Finding the pressure that gives Li2TaNbO6 (R3) a desired lattice parameter a

At which pressure does the lattice parameter a of Li2TaNbO6 (R3) come to 5.0675 Å, within 0.0040 Å? We settle this by calculations with PBEsol in Quantum ESPRESSO. Calculations are available only at the following settings: 0, 1.5, 3, 4.5 and 6 GPa.

Starting at 0 GPa, the result is 5.1340 Å. With the result too high, we can rely on a simple physical fact: pressure usually shortens the lattice parameters. The setting that this suggests next is 1.5 GPa, and it gives 5.1112 Å. Drawing a straight line through the two most recent results, the target lies at roughly 4.4 GPa. At the nearest setting, 4.5 GPa, the result is 5.0695 Å. The result lies within the tolerance of the target value, so no further runs are needed.